Question: which thickness of a film with (110) faces gives HgTe (zinc blende) a minimum direct gap of 2.0 eV, within 0.1 eV? It is answered by runs with HSE06 in VASP. All structures come from an earlier relaxation with PBEsol, a different method. At settings other than 4.6, 6.9, 9.2 and 11.5 Å, no runs are possible.

The first run, at 11.5 Å, gives 1.0 eV.

Result of the first run: too low, at an extreme setting. That leaves the settings on one side only. Next: 6.9 Å, which gives 1.4 eV.

Right direction, too short a step: 4.6 Å is tried next and gives 2.0 eV.

That result is close enough to the target of 2.0 eV, and the search stops after three runs.

Listed below, in order of execution, are the runs described so far.

| thickness (Å) | minimum direct gap (eV) |
|---|---|
| 11.5 | 1.0 |
| 6.9 | 1.4 |
| 4.6 | 2.0 |